From 12 crystals that contain magnesium, a crystal with a minimum direct gap of 3.17 eV, within 0.10 eV, is to be found. Candidates are calculated singly with PBE in CP2K 2026.2. From previous calculations, the mean nearest-neighbour distance is available for each candidate. These values are given below.

| candidate | mean nearest-neighbour distance (Å) |
|---|---|
| CaMgC2O6 (R-3) | 1.50 |
| MgTi2O5 (Cmcm) | 1.90 |
| MgZnAl4Se8 (F-43m) | 2.55 |
| Ba2MgWO6 (Fm-3m) | 2.16 |
| MgCd2SnS4 (Pmm2) | 2.56 |
| Mg4ZnCdO6 (P-3m1) | 2.17 |
| MgCdTe2 (P-4m2) | 2.83 |
| BaSr2MgSn2O8 (P-3m1) | 2.10 |
| MgZnF4 (I4_1/amd) | 2.19 |
| MgSc2O4 (I4/mmm) | 1.89 |
| MgSnPb4Te6 (P-3m1) | 3.21 |
| Mg3Se2S (I-4m2) | 2.56 |

In choosing among the candidates, use is made of the observation that, for crystals that contain magnesium, a larger mean nearest-neighbour distance mostly goes with a smaller minimum direct gap.

A minimum direct gap of 1.90 eV is obtained for Mg4ZnCdO6, the first candidate.

Since the value is too low, MgTi2O5 is calculated next for its smaller mean nearest-neighbour distance of 1.90 Å. The result is 2.85 eV.

From a straight line through the two latest results, a mean nearest-neighbour distance of about 1.81 Å is expected. Of the remaining crystals, MgSc2O4 (1.89 Å) is nearest, giving 3.18 eV.

With three runs made in total, this crystal is identified as the one sought.